Among 12 crystals that contain tellurium, we search for one with a volume per atom of 22.0 Å³, within 0.5 Å³, calculating each candidate in turn with vdW-DF-cx in SIESTA 5.4.2. The search can draw on the mean atomic mass, known for all candidates and listed below.

```
candidate     structure  mean atomic mass (u)
NbReTe3S           P3m1                115.66
InGeTe3           P-31m                114.05
Ga6In2Te3Se5       P3m1                 89.10
Fe4Te3Se           P4mm                 85.64
Ga2Te2Se           R-3m                 94.72
GeBiSbTe4         I-4m2                130.54
AlTe          rock salt                 77.29
ZnPbTe2            R-3m                131.94
Cd4TeSe3             Cm                101.77
Na2V3TeS6         P-62m                 43.23
Mg3Te2Se           Immm                 67.85
Pb4Sb2Te2S5        R-3m                114.45
```

Earlier data on crystals that contain tellurium suggest that the mean atomic mass and the volume per atom rise together: a higher mean atomic mass mostly comes with a larger volume per atom. The choice of candidates follows this.

First up is Ga6In2Te3Se5, yielding 28.6 Å³. To bring the value down, we try Na2V3TeS6, with a mean atomic mass of 43.23 u, which is lower. It returns 18.7 Å³. Drawing a straight line through the latest two points, we expect the target at a mean atomic mass of about 58.52 u. Mg3Te2Se, with 67.85 u, is the nearest choice and returns 24.7 Å³. Here the trail runs out. To reach 22.0 Å³, the crystal should have a mean atomic mass between 43.23 u and 67.85 u, judging by the results so far and the rule that steers the search. None of the remaining candidates lies in that range. The nearest result comes from Mg3Te2Se, which reaches 24.7 Å³.